For MgCu2SiS4 (I-42m), we look for the biaxial strain in the (001) plane at which the volume per atom comes to 18.582 Å³, allowing a deviation of 0.010 Å³. Each run uses r2SCAN in the unnamed code. Calculations are available only at the following settings: 0, +0.75, +1.5 and +2.25 %.

A first calculation at +1.5 % returns 18.768 Å³. So far the result is too high. We know that stretching a crystal usually gives it more volume. Following that, the next run uses 0 % and yields 18.581 Å³. This is within the tolerance, so the search ends. For exactly 18.582 Å³, interpolation between the runs gives about +0.008 %.